At which pressure does the mean nearest-neighbour distance of ZnCdSeS (Pmm2) reach 2.4297 Å, within 0.0008 Å? We answer this with calculations using Stillinger-Weber in LAMMPS 22 Jul 2025. We can only run the calculations at the following settings: 0, 0.5, 1 and 1.5 GPa. Values in between are not available.

The calculation at 0 GPa comes first and gives 2.4461 Å.

The current result is too high. We can use what we know, namely that pressure usually brings the atoms closer together, to pick 0.5 GPa as the next setting. It gives 2.4406 Å.

A linear estimate based on the last two runs points to about 1.49 GPa. At 1.5 GPa, the nearest available setting, the result is 2.4297 Å.

Good, that lies within the tolerance of the target value. The search ends here.

Below you will find all of the runs above, listed in the order in which they were done.

```json
[
  {"pressure (GPa)": 0, "mean nearest-neighbour distance (Å)": 2.4461},
  {"pressure (GPa)": 0.5, "mean nearest-neighbour distance (Å)": 2.4406},
  {"pressure (GPa)": 1.5, "mean nearest-neighbour distance (Å)": 2.4297}
]
```